Crystals that contain lithium screened for a target effective electron mass

Task: among 14 crystals that contain lithium, find one with an effective electron mass of 0.25 mₑ ± 0.02 mₑ. Candidates are calculated one by one with PBEsol in SIESTA 5.4.2.

The band gap of each candidate, taken from earlier calculations, is listed below.

```
candidate             structure  band gap (eV)
LiPbBr3        cubic perovskite          1.432
KLiI2O8                    R-3m          2.172
Li6BiAsO8                    P2          1.580
Li2Ga2TeSe3                Fmm2          0.821
KLiSnN2                   P-4m2          0.531
Li2SnS2O                     P1          1.391
NaLi2As                 Heusler          1.093
Na3LiNb4N8                 R-3m          0.977
NaLi2Bi                 Heusler          0.354
Na5LiF6                    C2/m          6.353
NaLi3AgBr2Cl3              Imm2          3.021
Li2Zn2SbP                 P-4m2          0.362
NaLi2Sb                 Heusler          0.682
LiGaS2                    I-42d          2.958
```

In earlier results for crystals that contain lithium, the effective electron mass is mostly larger where the band gap is larger. This was taken as a guide for the search among crystals that contain lithium.

1. The first candidate is Li2SnS2O. Its effective electron mass comes out as 0.39 mₑ.
2. Above target, hence a candidate with a smaller band gap: NaLi2Bi (band gap 0.354 eV) gives 0.25 mₑ.

The crystal sought is therefore this one. No further candidates were examined.